Which of these 8 crystals of space group P2/m has a density of states near the Fermi level of 0.325 states/eV per atom, within 0.010 states/eV per atom? I calculated the density of states near the Fermi level one candidate at a time with SCAN in VASP 6.6.1. The crystal structures were relaxed with rev-vdW-DF2 beforehand. Each candidate's mean atomic mass is already available. The list:

```
candidate  mean atomic mass (u)
MoSnSe4                    88.4
TiSnTe4                   112.8
PtSnTe2S2                 105.5
TiPtTe4                   125.6
ZrTiTe4                   108.2
TiSnSe4                    80.4
ZrSnSe4                    87.6
TiMoTe4                   109.0
```

The choice leans on earlier results for crystals of space group P2/m, where a higher mean atomic mass has mostly meant a higher density of states near the Fermi level.

Candidate 1 is TiSnTe4, with a density of states near the Fermi level of 0.477 states/eV per atom. The result is above the target, so the next candidate should have a lower mean atomic mass. PtSnTe2S2 has 105.5 u and comes out at 0.161 states/eV per atom. The last two results, joined by a straight line, point to a mean atomic mass of about 109.3 u. Among the candidates left, TiMoTe4 is nearest, with 109.0 u, and gives 0.663 states/eV per atom. A linear estimate from the two most recent results suggests a mean atomic mass of approximately 106.6 u. The nearest remaining candidate is ZrTiTe4, with 108.2 u, which yields 0.321 states/eV per atom. So this crystal is the one, and no further candidates need checking.